### Determination of the biaxial strain in the (001) plane at which GaP (zinc blende) attains a specified density

Which biaxial strain in the (001) plane gives GaP (zinc blende) a density of 4.113 g/cm³, to a tolerance of 0.006 g/cm³? Runs with rSCAN in GPAW 26.7.0 settle the question. The settings open to calculation are restricted to -1, 0, +1 and +2 %.

At +1 %, the starting point, the result is 4.027 g/cm³. The value so far is too low. Since stretching a crystal usually lowers its density, the next setting is 0 %, which gives 4.071 g/cm³.

The straight line through the two most recent results meets the target at about −1.0 %. The nearest possible setting is −1 %, and it gives 4.116 g/cm³. The result meets the target within the tolerance, and the search stops here, after three runs.